Which of the crystals of space group P3m1 that contain sulfur comes closest to the wanted minimum direct gap

This search runs through 8 crystals of space group P3m1 that contain sulfur to find a minimum direct gap of 1.03 eV, allowing 0.03 eV. Calculations with PBE in VASP are done for one crystal at a time. Relaxation of the structures was done separately, with PBE+D3(BJ), before the present calculations.

Known values of mean atomic mass for the candidates are listed below.

| candidate | mean atomic mass (u) |
|---|---|
| Mo4Se3S5 | 65.1 |
| ScGaS3 | 42.2 |
| WMoSeS3 | 75.8 |
| In2SeS | 85.2 |
| Sn2Se3S | 84.4 |
| Sn3Se5S | 87.0 |
| Ga4SeS3 | 56.8 |
| WMo3Se5S3 | 80.2 |

The choice is guided by earlier results for crystals of space group P3m1 that contain sulfur. In these, a higher mean atomic mass mostly accompanies a smaller minimum direct gap.

The first candidate is In2SeS. Its minimum direct gap comes out as 0.52 eV. A value below the target calls for a lower mean atomic mass. The choice is Mo4Se3S5, whose mean atomic mass is 65.1 u, and its result is 0.82 eV. This is too low, so a crystal with a lower mean atomic mass is next: Ga4SeS3, with 56.8 u. It gives 1.32 eV. No crystal was found. The mean atomic mass sought lies between 56.8 u and 65.1 u, according to the results obtained and the rule that directed the search. There is no untried candidate within these bounds. Of the crystals computed in three runs, Mo4Se3S5 came closest, with 0.82 eV.